Aim: find the strain along [0001] under uniaxial stress at which Mg2HfSiO6 (R3) has a mean nearest-neighbour distance of 1.893 Å (tolerance 0.001 Å). Method: PBE, run in VASP. The available settings are -1.2, 0, +1.2 and +2.4 %. No runs are possible between or beyond them.

The first calculation, at +1.2 %, comes out at 1.899 Å. The result is too high, and stretching a crystal usually moves its atoms apart. Moved to -1.2 % accordingly, which gives 1.892 Å. That meets the target of 1.893 Å within tolerance. No further runs needed.